This search determines the share of Mo replaced by Ta that gives WMo3N4 (P-6m2) a density of states near the Fermi level of 0.286 states/eV per atom within 0.010 states/eV per atom. Each run is an SCAN calculation in VASP. The crystal structures were relaxed with r2SCAN before these calculations. The available settings are limited to 0, 33.3, 66.7 and 100 %.

The search begins at 33.3 %, which gives 0.410 states/eV per atom. A second run at 66.7 % is needed to establish the direction, since the first value is too high. It gives 0.381 states/eV per atom. The last step went the right way but not far enough, so the next run is at 100 %. It gives 0.293 states/eV per atom. With 0.293 states/eV per atom at 100 %, the target is reached. In total, three runs were needed.

All runs are summarised below in order of execution.

```
share replaced (%),DOS within 0.4 eV of the Fermi level (states/eV per atom)
33.3,0.410
66.7,0.381
100,0.293
```